The task: among 9 crystals of space group C2/m, find a crystal with a formation energy of -0.41 eV/atom, within 0.09 eV/atom. VASP 6.6.1 with PBE calculates one candidate after another.

The known mean atomic mass of all candidates appears in the following table.

```
candidate   mean atomic mass (u)
MnPt3O8                    64.01
AlInSi2O7                  28.18
La11Co4Ge6                104.74
Fe3Co2Pd5                  81.75
Zr4HfTa2N7                 71.67
Zn2NiPt3                  129.12
Hf3GeO8                    61.34
ZrHf2SnS8                  68.62
LiHf2BiO6                  66.89
```

Among crystals of space group C2/m, a higher mean atomic mass mostly goes with a higher formation energy, as earlier results show. The search uses this to choose its candidates. A first calculation for MnPt3O8 yields -0.79 eV/atom. Since the value is too low, we choose Zr4HfTa2N7, with a higher mean atomic mass of 71.67 u. The calculation gives -1.52 eV/atom. Against the rule of thumb, Zr4HfTa2N7 takes us further from the target. The mean atomic mass does not decide the outcome alone. A higher mean atomic mass should raise the value, so we try La11Co4Ge6 (104.74 u) and find -0.59 eV/atom. The result lies below the target. We therefore turn to Zn2NiPt3, whose mean atomic mass of 129.12 u is higher, and obtain -0.40 eV/atom. The crystal thus fulfils the condition, and the search ends after four runs.